# Setting the density of Li (bcc) through the share of Li replaced by Na

We search for the share of Li replaced by Na that brings the density of Li (bcc) to 0.91 g/cm³ ± 0.02 g/cm³. All runs use PET-MAD-S 1.6 in UPET. The choice of setting is limited to 0, 16.7, 66.7, 83.3 and 100 %.

A first calculation at 100 % yields 1.01 g/cm³. The starting setting was at the edge of the range, and its value is too high. So the search can only move one way. Next is 83.3 %, with a result of 0.96 g/cm³.

From a straight line through the last two points, the target lies at about 67 %. The run at 66.7 % gives 0.90 g/cm³. The result meets the target of 0.91 g/cm³ within the tolerance. The search ends after three runs.